### Finding the biaxial strain in the (0001) plane that gives Cd2TeSe (R3m) the wanted volume per atom

Question: which biaxial strain in the (0001) plane brings the volume per atom of Cd2TeSe (R3m) to 31.55 Å³, within 0.07 Å³? We use PBEsol calculations in VASP to find out. Only the settings -2, -1, 0, +1 and +2 % can be used for the runs.

The first run is at 0 %. It gives 31.16 Å³. With +1 % we get 31.51 Å³. We chose this setting because the last value was too low and stretching a crystal usually gives it more volume. This lies within the tolerance. The search took two runs.